**Locating a crystal with a given Drude plasma energy among crystals that contain cobalt**

Among 12 crystals that contain cobalt, we look for one with a Drude plasma energy of 6.513 eV, within 0.100 eV. Each candidate is calculated in turn, using r2SCAN in the unnamed code. Before these calculations, the structures were relaxed using PBEsol, which is not the method used for the values here.

The Fermi velocity of each candidate is known from earlier calculations and is listed below.

```
candidate,structure,mean Fermi velocity (×10⁵ m/s)
CoW2,fluorite,3.638
CoRuSi2,P4/mmm,4.058
CoCuAgMo,F-43m,2.847
TiAlCoRh,P4mm,2.890
CoNiCuMo,I-4m2,3.029
CoNiSi2,P4/mmm,4.143
TiCoIr2,P4mm,2.783
TiAlCoPt,P4mm,3.221
TaCo3,Cu3Au type,3.131
CoCu2Mo,P4mm,3.363
CoAs,NiAs type,5.107
CoSi2,fluorite,7.954
```

We choose with a rule drawn from earlier results for crystals that contain cobalt: a higher Fermi velocity mostly means a higher Drude plasma energy.

Our first choice is CoNiCuMo. Its Drude plasma energy is 4.325 eV.

That is too low, so next we take a crystal with a higher Fermi velocity: CoAs, whose Fermi velocity is 5.107 ×10⁵ m/s. It gives 5.891 eV.

To bring the value up, we pick CoSi2, whose Fermi velocity of 7.954 ×10⁵ m/s is higher. This yields 6.560 eV.

This result is within the tolerance of the target value, so the search stops, having needed three runs.